Adjusting the biaxial strain in the (0001) plane to reach a set strain normal to the plane in TiSiC2 (P6_3mc)

The biaxial strain in the (0001) plane at which the strain normal to the plane of TiSiC2 (P6_3mc) attains 1.6 %, within 0.2 %, was located by means of PET-OMAD-S calculations in UPET. Runs are available at -2, -1, +1 and +2 % and at no other settings.

At -1 %, the initial run gave a value of 0.8 %. The current result was too low, and given that a crystal that is stretched in a plane usually gets thinner across it, the appropriate next setting was -2 %. This run returned 1.5 %. With this value inside the tolerance, the search was concluded.